This search concerned the biaxial strain in the (010) plane needed for Ba2CoH6O6 (P2_1/c) to reach a density of 4.22 g/cm³, within 0.01 g/cm³. The density was calculated with SevenNet-l3i5, using SevenNet. Runs could be performed only at 0, +1.2, +2.4 and +3.6 %.

A first run was made at +1.2 % and gave 4.27 g/cm³. At this stage the result was too high. It is known that stretching a crystal usually lowers its density, so the search moved to +2.4 %. There the value was 4.22 g/cm³. This met the target within the tolerance, which concluded the search.